Calculations with SevenNet-0 in SevenNet are used to locate the biaxial strain in the (0001) plane at which Si3Ge3N8 (R-3m) has a mean nearest-neighbour distance of 1.9138 Å, within 0.0009 Å. Calculations are available only at 0, +0.5, +1 and +1.5 %.

The search starts at +1.5 %, where the result is 1.9250 Å.

So far the value is too high. It is known that stretching a crystal usually moves its atoms apart. The next run accordingly used +0.5 % and obtained 1.9134 Å.

This satisfies the tolerance around the target 1.9138 Å, and the search concludes after two runs.